Goal: a density of 9.7 g/cm³ for NbBi2O6 (Pbca), within 0.1 g/cm³, by adjusting the pressure. Calculations: r2SCAN, the unnamed code. I have 0, 5, 10 and 20 GPa to choose from when setting up runs, and nothing in between.

I began with 0 GPa and got 8.2 g/cm³. The result so far is too low. Since pressure raises the density, I moved to 10 GPa, which gives 9.2 g/cm³. I kept going the same way, to 20 GPa, and got 9.7 g/cm³. That is close enough to 9.7 g/cm³, so I ended the search here.